Which of 11 crystals of four elements has a formation energy of −0.976 eV/atom, within 0.090 eV/atom? Candidates are calculated one at a time with PET-MAD-S 1.6+D3(BJ) in UPET 0.3.1.

Below, each candidate with its mean atomic mass, which is known beforehand.

```
candidate           mean atomic mass (u)
Sc2GaB3N6 (Cm)                        23
NaLiSb2F12 (R-3m)                     31
AlGa2InSe4 (P3m1)                     75
Li2NbAgS4 (P-42m)                     43
Al2GaIn3N6 (Cm)                       46
In4Te2SeS (Pm)                       103
Rb2MgZnF6 (P4/mmm)                    37
Sc2In2P3F3 (C2)                       47
Mo2TeSe2S (P2_1/m)                    85
ScAlGa2Se6 (R3)                       69
GaInSbAs (R3m)                        95
```

Previous data on crystals of four elements link a higher mean atomic mass to a higher formation energy in most cases, and that steers which candidate comes next. For NaLiSb2F12, the first candidate, the calculated formation energy is −2.725 eV/atom. Too low. Next is Mo2TeSe2S, which has a higher mean atomic mass (85 u), giving −0.706 eV/atom. The linear estimate from the last two results is a mean atomic mass of about 78 u. Of the crystals left, AlGa2InSe4, at 75 u, is nearest, and it gives −0.699 eV/atom. Against expectation, AlGa2InSe4 lands further from the target. Clearly mean atomic mass is not the only factor, and the search continues. With the value too high, ScAlGa2Se6 comes next for its lower mean atomic mass of 69 u, and it gives −0.941 eV/atom. That matches the target within tolerance, and the search ends with this crystal.